Calculations with HSEsol in VASP are carried out at several settings of biaxial strain in its plane in order to determine where the band gap of GeSe (single layer) reaches 1.36 eV, within 0.03 eV. The atomic positions and cell parameters were fixed at the result of a preceding relaxation with PBEsol. The set of admissible settings is restricted to -1.5, 0, +1.5 and +3 %.

An initial calculation at 0 % yields 1.22 eV. The value falls short of the target, but one run alone does not indicate the direction of change. A second calculation at -1.5 % gives 0.96 eV.

A straight line through the last two runs reaches the target at about +0.8 %. The nearest available setting is +1.5 %, which gives 1.38 eV. As this lies within the tolerance, the search terminates here.